We are looking for a crystal among 8 sheets that contain antimony whose electron affinity is 5.5 eV to within 0.1 eV. The electron affinity is calculated for one candidate after another, using PBEsol in the unnamed plane-wave code.

The following table gives, for each candidate, the mean nearest-neighbour distance found in earlier calculations.

| candidate | mean nearest-neighbour distance (Å) |
|---|---|
| Sn3BiSb5Te12 | 3.039 |
| Ga2Sb4Te9 | 2.849 |
| Pb3BiSb5Te12 | 3.064 |
| Bi2Sb2Te4SeS | 2.942 |
| Ge3BiSb5Te12 | 2.962 |
| RhSbS4 | 2.407 |
| Bi5SbSe9 | 2.860 |
| Sc2Sb4Te9 | 2.927 |

For sheets that contain antimony, earlier results show that the mean nearest-neighbour distance and the electron affinity mostly move in opposite directions, so that a larger mean nearest-neighbour distance goes with a smaller electron affinity. We used this trend to pick the next candidate.

Our first choice is Pb3BiSb5Te12, with a calculated electron affinity of 4.4 eV. Since we are below the target, we look for a smaller mean nearest-neighbour distance. For Ga2Sb4Te9 it is 2.849 Å, and the result is 4.5 eV. That lies below the target, so we move to RhSbS4, which has a smaller mean nearest-neighbour distance of 2.407 Å. The calculation gives 5.5 eV. This crystal fulfils the target of 5.5 eV. It is the one we were looking for, found after three runs.